## Worked problem: a target ionisation energy among films with (100) faces

From 11 films with (100) faces, find one with an ionisation energy of 7.52 eV, to within 0.10 eV. Candidates are calculated singly with PBEsol in GPAW.

Given data: the band gap of every candidate, taken from earlier calculations.

| candidate | crystal structure | film | band gap (eV) |
|---|---|---|---|
| GaIn4Sb5(100) | Imm2 | 4.6 Å | 1.028 |
| BaCu2S2(100) | I4/mmm | 3.9 Å | 0.366 |
| CdCu2GeSe4(100) | I-42m | 11.5 Å | 0.756 |
| ZrSiO4(100) | I4_1/amd | 9.9 Å | 4.224 |
| HfTiO4(100) | P2_1 | 9.7 Å | 2.365 |
| CuAgS(100) | Cmcm | 5.9 Å | 1.617 |
| SrHfO3(100) | I4/mcm | 8.6 Å | 3.697 |
| Cd2Hg3Te4Se(100) | Imm2 | 4.6 Å | 1.502 |
| KLiZnS2(100) | I-4m2 | 3.9 Å | 2.606 |
| BaTe3(100) | P-42_1m | 7.9 Å | 1.047 |
| Mg3ZnSnO5(100) | – | 9 Å, Sn at the surface | 0.777 |

Among films with (100) faces, a larger band gap has mostly gone with a higher ionisation energy in earlier results, so the search uses this as a guide. Starting with CuAgS(100), the result is 5.45 eV. Since the value is too low, the search moves to a larger band gap. The choice is SrHfO3(100) (3.697 eV), which gives 5.97 eV. That is too low, so a crystal with a larger band gap comes next: ZrSiO4(100), with a band gap of 4.224 eV. It gives 7.49 eV. Since this result meets the target within the tolerance, this crystal is the answer.